The question here is at which biaxial strain in its plane the effective hole mass of Ge2SeS (single layer) reaches 0.243 mₑ, within 0.007 mₑ. Calculations with WC in GPAW 26.7.0 are used to answer it. Calculations are available only at the following settings: -2, -1, 0, +1 and +2 %.

The first run, at 0 %, gives 0.165 mₑ. The value is too low, and the direction to move is not yet known, so a second run follows at -2 %. It yields 0.111 mₑ. The last two runs, joined by a straight line, suggest about +2.9 %. We therefore try +2 %, the nearest available setting, which gives 0.247 mₑ. This is close enough to 0.243 mₑ to end the search, which took three runs in total.

Each run mentioned above appears in the table that follows, listed in the sequence in which it was made.

```
strain (%)  hole mass (mₑ)
0                    0.165
-2                   0.111
2                    0.247
```